In this example we have 13 bismuth-doped crystals and want to find one whose change in volume per atom is 3.865 %, within 0.200 %. The change in volume per atom is calculated for one candidate at a time, using PET-OMat-S in UPET. Before we start, it helps to look at what earlier calculations tell us. The following table gives the distance to the site's neighbours for each candidate.

\begin{tabular}{lrrr}
\hline
candidate & crystal structure & defect & mean distance to neighbours (Å) \\
\hline
La3Si2 & P4/mbm & Bi-doped, cell of 30 atoms & 2.90 \\
ZrTiO4 & P2\_1 & Bi-doped, cell of 24 atoms & 2.30 \\
SiGe4 & I-4m2 & Bi-doped, cell of 50 atoms & 2.70 \\
Zn3Al2Se6 & R3 & Bi-doped, cell of 44 atoms & 2.64 \\
MgZnO2 & R-3m & Bi-doped, cell of 32 atoms & 2.36 \\
Si2GeSn3N8 & Imm2 & Bi-doped, cell of 28 atoms & 2.22 \\
Zn5Be2Se3S4 & R3m & Bi-doped, cell of 42 atoms & 2.57 \\
Si2Ge13Sn & P3m1 & Bi-doped, cell of 48 atoms & 2.82 \\
ZnGeN2 & R3m & Bi-doped, cell of 28 atoms & 2.32 \\
Sn2TeSe & R-3m & Bi-doped, cell of 28 atoms & 3.13 \\
Cu2GeS3 & Imm2 & Bi-doped, cell of 30 atoms & 2.68 \\
Hf3Ge3N8 & P-6 & Bi-doped, cell of 28 atoms & 2.21 \\
GeS & R3m & Bi-doped, −3\% biaxial strain in the (0001) plane, cell of 32 atoms & 2.75 \\
\hline
\end{tabular}

Earlier work on bismuth-doped crystals shows a trend that helps here, since a larger distance to the site's neighbours tends to come with a smaller change in volume per atom. Following this trend, we can pick the next candidate more sensibly.

Our first choice is Bi-doped Si2Ge13Sn. Its change in volume per atom turns out to be 1.594 %.

Since the result is too low, the next candidate should have a smaller distance to the site's neighbours. Bi-doped Zn5Be2Se3S4, at 2.57 Å, gives 1.614 %.

To bring the value up toward the target, we pick a crystal with a smaller distance to the site's neighbours, namely Bi-doped Si2GeSn3N8 with 2.22 Å. It yields 1.947 %.

The result is too low. Following our rule, we turn to Bi-doped Hf3Ge3N8, which has a smaller distance to the site's neighbours of 2.21 Å, and obtain 3.877 %.

Since this result falls within the tolerance, we have found the crystal that matches 3.865 %, after four runs.